## Search over biaxial strain in the (110) plane for a target volume per atom of MnFe2Ni5Pd4 (P4mm)

The aim was to find the biaxial strain in the (110) plane at which the volume per atom of MnFe2Ni5Pd4 (P4mm) reached 12.204 Å³, within 0.030 Å³. This was answered with PET-OMat-S calculations in UPET 0.3.1. Runs were possible only at the following settings: -3.6, -2.4, -1.2 and 0 %.

The first run, at 0 %, gave 12.787 Å³. The result up to this point was too high, and stretching a crystal usually gives it more volume. The search therefore went on with −2.4 %, which gave 12.335 Å³. From the last two runs, a linear estimate pointed to about −3.1 %. At −3.6 %, the nearest setting available, the result was 12.192 Å³. The value lay within the tolerance, which ended the search.

The runs were made in the following order.

```json
[
  {"strain (%)": 0, "volume per atom (Å³)": 12.787},
  {"strain (%)": -2.4, "volume per atom (Å³)": 12.335},
  {"strain (%)": -3.6, "volume per atom (Å³)": 12.192}
]
```